### Finding the biaxial strain in the (0001) plane that gives Sc2GaInSe6 (R3) a target mean nearest-neighbour distance

The question is at which biaxial strain in the (0001) plane the mean nearest-neighbour distance of Sc2GaInSe6 (R3) reaches 2.6374 Å, within 0.0020 Å. I answered it with SevenNet-0 calculations in SevenNet. I can only run the calculations at -2, -1, 0, +1 and +2 %, so the answer has to come from one of those settings.

My first run was at +2 %, which gives 2.6781 Å. The current value is too high. I went to 0 % because stretching a crystal usually moves its atoms apart, and that run returned 2.6563 Å. From a linear estimate on the last two runs, the target should be at about -1.7 %. I went with -2 %, the nearest option, and it gives 2.6373 Å. Since this is within the tolerance, I ended the search here.